To locate the biaxial strain in the (0001) plane that brings the strain normal to the plane of In2AsP (R3m) to -0.6 % (tolerance 0.1 %), we carried out a series of PBE calculations with CP2K. Calculations are available only at the following settings: -2, -1, +1 and +2 %.

The first run, at -1 %, gives 0.6 %.
Because a crystal that is stretched in a plane usually gets thinner across it, a value that is too high indicates on which side the target lies. The next run was therefore made at +1 % and yielded -0.6 %.
The result is within the tolerance, so no further runs were required.